Goal: the strain along [11-20] under uniaxial stress that brings the mean nearest-neighbour distance of Ba2SrTi3O9 (P-3m1) to 2.147 Å, within 0.001 Å. Each run is a calculation with PBE in VASP 6.6.1. Runs are possible only at the following settings: -3, -2, -1 and 0 %.

The run at 0 % comes out at 2.164 Å.

The value so far is too high. Since stretching a crystal usually moves its atoms apart, the next run moves to −1 %, which gives 2.157 Å.

The straight line through the two latest points crosses the target at roughly −2.4 %. At −2 %, the nearest setting, the value is 2.148 Å.

This lies within the tolerance of the target, so the search ends here.